**Finding a target volume per atom among crystals of space group Imm2**

Out of 11 crystals of space group Imm2, we want one whose volume per atom comes to 13.7 Å³, with a tolerance of 0.8 Å³. The volume per atom is computed with PBEsol in VASP 6.6.1, one candidate after another.

The table below lists the mean atomic mass of each candidate, which is already known.

```
candidate    mean atomic mass (u)
ZrHf3NbC3N2                  78.4
Ta4Si7Ge                     82.8
AlGa6Sb7                     92.7
BaCaGa4O8                    41.7
Cd2HgS3                      86.9
TiTaWC3                      74.8
TiTaAl8Co2                   46.9
In2Te3                      122.5
Ga2InSb3                    103.3
Ga3P2N                       47.5
AlGaIn3P5                    59.6
```

The choice is guided by what earlier results show for crystals of space group Imm2: where the mean atomic mass is higher, the volume per atom is mostly larger as well.

For Ga3P2N, the first crystal we try, the result is 16.8 Å³. That is too high, so we move to a crystal with a lower mean atomic mass: BaCaGa4O8, at 41.7 u. It gives 13.8 Å³. That matches the target within the tolerance, and the search ends with this crystal.